We search 10 crystals that contain barium for a Young's modulus of 66.17 GPa within 8.00 GPa, running PBEsol in SIESTA on one candidate after another. The table below lists the volume per atom of each candidate from earlier calculations.

| candidate | volume per atom (Å³) |
|---|---|
| Ba2ZrTaO6 (P4/mmm) | 14.066 |
| BaPb2 (CdI2 type) | 36.668 |
| Ba4TeSe3 (Pm-3m) | 37.114 |
| BaZr2PbO6 (Pmm2) | 14.624 |
| BaSrAsCl (P4/mmm) | 31.767 |
| BaSrSbCl (P4/mmm) | 35.580 |
| BaWO3 (cubic perovskite) | 13.124 |
| BaSrTa2O6 (Fm-3m) | 13.255 |
| BaMgSi (P4/nmm) | 27.578 |
| BaNa4S2Cl2 (P4/mmm) | 29.514 |

Within crystals that contain barium, a larger volume per atom mostly means a lower Young's modulus, as earlier results show. This trend steers the selection.

We start with BaWO3, which gives 266.85 GPa. The result exceeds the target. We move to a larger volume per atom and take BaSrAsCl (31.767 Å³), which yields 54.24 GPa. A linear estimate places the target at about 30.721 Å³ in volume per atom, so we run BaNa4S2Cl2, whose volume per atom of 29.514 Å³ is nearest. The result is 19.55 GPa. Against expectation, BaNa4S2Cl2 shifts the result away from the target. We conclude that volume per atom alone does not control it and continue. To raise the value, we pick a crystal with a smaller volume per atom, BaMgSi at 27.578 Å³. It gives 63.15 GPa. This crystal satisfies the target of 66.17 GPa within the tolerance, and the search closes after four runs.